For Pb6Se5S (C2/m), the pressure required for a minimum direct gap of 0.69 eV within 0.01 eV is located by successive HSE06@PBE runs in GPAW 26.7.0. Structural relaxation was performed with PBE before the property calculations. Calculations are available only at the following settings: 0, 1, 2 and 4 GPa.

The search starts at 0 GPa, giving 0.80 eV.

With the first result, obtained at the end of the range, exceeding the target, the remaining candidates all lie on one side. 1 GPa follows and yields 0.73 eV.

From a straight line through the last two runs, the target lies at about 1.6 GPa. The run at 2 GPa, the closest available setting, gives 0.66 eV.

No available setting reproduces 0.69 eV within the tolerance. The results for 1 GPa and 2 GPa, which are neighbours, lie on either side of it. Of the two, 2 GPa is closer, at 0.66 eV. A linear estimate between them gives about 1.6 GPa.